We search 11 crystals of three elements for a minimum direct gap of 1.657 eV, within 0.050 eV, using PBEsol+D3(BJ) calculations in VASP, one candidate after another. Before these calculations, the structures had been relaxed with another method, PBE+D3(BJ).

The mean atomic mass of each candidate is already known and is listed below:

```
candidate         mean atomic mass (u)
Al4Se3S3 (P2/m)                   44.1
GeAsSe (Pnna)                     75.5
ZnSnO2 (P4/nmm)                   54.0
Ga7InSe8 (P3m1)                   77.2
GaInSe2 (R3m)                     85.6
In2SeS (P-3m1)                    85.2
MgSnO2 (P4/nmm)                   43.8
Ga2TeSe (P-3m1)                   86.5
AlAuSe2 (Pmn2_1)                  95.5
Sn4Se5S3 (Cm)                     80.5
Ga3Se2S (Cm)                      66.5
```

The choice is guided by earlier results for crystals of three elements, where a smaller minimum direct gap is mostly found together with a higher mean atomic mass.

The first candidate is Al4Se3S3, with a minimum direct gap of 0.556 eV.

That is too low, so the next candidate should have a lower mean atomic mass: MgSnO2, with 43.8 u. It gives 1.668 eV.

The search among the candidates therefore ends with this crystal, whose result lies within the tolerance.